For ZnTe (zinc blende), the aim is to find the biaxial strain in the (001) plane at which the minimum direct gap comes to 1.13 eV, within 0.01 eV, using PBEsol calculations in Quantum ESPRESSO 7.5. Within this work, runs are possible at -1.5, 0, +1.5 and +3 % and at no other settings.

At 0 %, the first run yields 1.27 eV. This is too high, and a single run does not show which way to go, so a second run is made at -1.5 %. It gives 1.28 eV. The direction of the last step was wrong, and +3 %, on the opposite side, is tried next. The result is 0.99 eV. From a straight line through the last two points, about +0.8 % should reach the target. Running at the nearest setting, +1.5 %, gives 1.13 eV. Here the tolerance is met, and the search stops after four runs in total.

All of the runs described so far are summarised below, in the sequence in which they were performed.

| strain (%) | minimum direct gap (eV) |
|---|---|
| 0 | 1.27 |
| -1.5 | 1.28 |
| 3 | 0.99 |
| 1.5 | 1.13 |